Dependence of the mean nearest-neighbour distance of CaVO3 (cubic perovskite) on pressure

This section determines the pressure at which the mean nearest-neighbour distance of CaVO3 (cubic perovskite) reaches 2.0428 Å, within 0.0020 Å, using PBE calculations in GPAW 26.7.0. Calculations are available only at the settings 0, 3, 6, 9 and 12 GPa.

A first calculation at 0 GPa yields 2.0641 Å. Physical reasoning fixes the next step. The present value is too high, and pressure usually brings the atoms closer together, so the search continues with 3 GPa, giving 2.0533 Å. A linear estimate from the last two results places the target near 5.9 GPa. The closest setting available, 6 GPa, yields 2.0433 Å. With the result inside the tolerance, the search is complete after three runs.